Calculations with PBE in CP2K are made, candidate by candidate, to find which of 10 crystals that contain calcium reaches a formation energy of -2.739 eV/atom within 0.080 eV/atom. Values of volume per atom from earlier calculations are available for all candidates. They are given below.

| candidate | volume per atom (Å³) |
|---|---|
| CaHf2ZnO6 (P4/mmm) | 13.496 |
| Ca2SnPbO6 (C2/m) | 14.104 |
| Ca3P2O8 (R-3m) | 11.923 |
| Ba2CaSn3O9 (Amm2) | 14.630 |
| Ca2Ir2S5O (Amm2) | 18.004 |
| CaLiP (P-62m) | 19.630 |
| BaCaHf2O6 (Pmm2) | 14.282 |
| Ca3GeP (Pm-3m) | 31.969 |
| Ca2CuSbO4 (P4/mmm) | 14.299 |
| Ca2ZrTiO6 (P4/mmm) | 13.114 |

A trend is known from earlier results for crystals that contain calcium: a larger volume per atom mostly goes with a higher formation energy. It is applied here to guide the choice.

1. For Ca3GeP, the first candidate, a formation energy of -0.590 eV/atom is obtained.
2. As the last value lies above the target, Ca2Ir2S5O, with a smaller volume per atom of 18.004 Å³, follows. It yields -1.052 eV/atom.
3. A smaller volume per atom is sought because the last value is too high. The candidate Ca3P2O8 (11.923 Å³) is taken and gives -2.789 eV/atom.

The crystal sought is thereby found, and no further candidates are examined.